## Selecting from crystals that contain chlorine by Young's modulus

We search 9 crystals that contain chlorine for a Young's modulus of 35.9 GPa, within 2.0 GPa, with one SevenNet-l3i5 calculation in SevenNet 0.13.0 per candidate.

The table lists the mean nearest-neighbour distance of each candidate from previous calculations.

```
candidate,mean nearest-neighbour distance (Å)
Na4InBH8Cl2O8 (P-4m2),1.39
Ni2NCl (P4_2),1.95
Mg4AsCl5 (P-62m),2.53
Cd2ClOF (Cmme),2.31
TaBiN2Cl2 (Cmmm),2.24
FeBiCl (Pmn2_1),2.43
Na4MnTe2Cl2 (I4/mmm),2.77
K5Br4Cl (I4/mmm),3.28
KBe2BCl2O3 (R32),1.79
```

The choice uses the trend found earlier for crystals that contain chlorine: a larger mean nearest-neighbour distance mostly comes with a lower Young's modulus.

The first candidate, Na4InBH8Cl2O8, gives 41.6 GPa.

This is too high, so a crystal with a larger mean nearest-neighbour distance follows: KBe2BCl2O3 (1.79 Å), which gives 74.5 GPa.

Contrary to the rule of thumb, the result moved away from the target with KBe2BCl2O3. Factors other than the mean nearest-neighbour distance play a role, and we go on. A larger mean nearest-neighbour distance should lower the result, so Mg4AsCl5 (2.53 Å) is calculated next, giving 33.1 GPa.

Linearly, the last two results point to a mean nearest-neighbour distance of about 2.48 Å. Among the remaining candidates, FeBiCl (2.43 Å) is closest. It gives 36.4 GPa.

This result is within tolerance of the target, so this is the crystal sought.